This search finds the pressure for which the density of Si4PbC7 (P-6) equals 4.491 g/cm³ within 0.010 g/cm³. Calculations: PET-OMat-S+D3(BJ), UPET 0.3.1. The search is limited to 0, 1, 2 and 3 GPa. Runs at other settings are not possible.

First run: 0 GPa, giving 4.297 g/cm³.

The value so far is too low. Since pressure raises the density, the next setting is 1 GPa. It gives 4.368 g/cm³.

From the last two runs, a straight line hits the target at roughly 2.7 GPa. At 3 GPa, the closest setting, the result is 4.490 g/cm³.

The result meets the tolerance. We stop here.